The aim is to find, among 15 crystals of four elements, one with a formation energy of -0.97 eV/atom, within 0.08 eV/atom. Candidates are calculated one by one with PBEsol in the unnamed plane-wave code.

The mean atomic mass of each candidate is already known and is listed below.

```
candidate    structure  mean atomic mass (u)
Al3NiAgIr         P4mm                 73.29
Zn2GaNO2        Cmc2_1                 41.08
Mn5Fe5Si2B4         Cm                 40.83
TaNbGa2O8           Cm                 45.11
TiGaAgRu         I-4m2                 81.63
Ba2LuCu3O6      P4/mmm                 61.36
Sc2GaIn2N5          Cm                 45.93
Na3TaSe3S          R3m                 64.86
ZrTi2Zn3N6        P31m                 38.93
ZnCdHgS3          Imm2                 79.09
GeSb2Te2Se2       R-3m                104.18
AlGa2In2As5        R3m                 77.07
Sr2Mn2ZnPb3       I4mm                121.51
GeSn2Se2S         P3m1                 83.34
V2AlGaSe8           C2                 69.20
```

In earlier results for crystals of four elements, the formation energy is mostly higher when the mean atomic mass is higher. This is used to choose the next candidate.

First calculated: Al3NiAgIr, at -0.56 eV/atom.

The result exceeds the target. Next is a crystal with a lower mean atomic mass, Ba2LuCu3O6 (61.36 u), which gives -1.94 eV/atom.

Joining the last two results by a straight line, the target corresponds to a mean atomic mass near 69.75 u. Next is V2AlGaSe8, at 69.20 u, giving -0.45 eV/atom.

A linear estimate from the last two results gives a mean atomic mass of about 66.46 u. The closest remaining candidate is Na3TaSe3S (64.86 u), which yields -0.94 eV/atom.

The target value -0.97 eV/atom is met by this crystal, and the search stops.